Search over the biaxial strain in the (001) plane for a target volume per atom in NiPtSi2 (Pmn2_1)

We determine the biaxial strain in the (001) plane at which the volume per atom of NiPtSi2 (Pmn2_1) reaches 13.730 Å³ within 0.020 Å³, using PBE calculations in VASP 6.6.1. Calculations are available only at the following settings: -3, -2, -1 and 0 %.

At 0 %, the initial calculation yields 13.883 Å³. The current value is too high. Since stretching a crystal usually gives it more volume, the next run uses -2 % and gives 13.608 Å³. A linear fit to the two most recent results places the target near -1.1 %. At -1 %, the nearest setting available, the result is 13.742 Å³. The target of 13.730 Å³ is thus reached within tolerance after three runs.

The runs, in chronological order, are summarized in the following table.

| strain (%) | volume per atom (Å³) |
|---|---|
| 0 | 13.883 |
| -2 | 13.608 |
| -1 | 13.742 |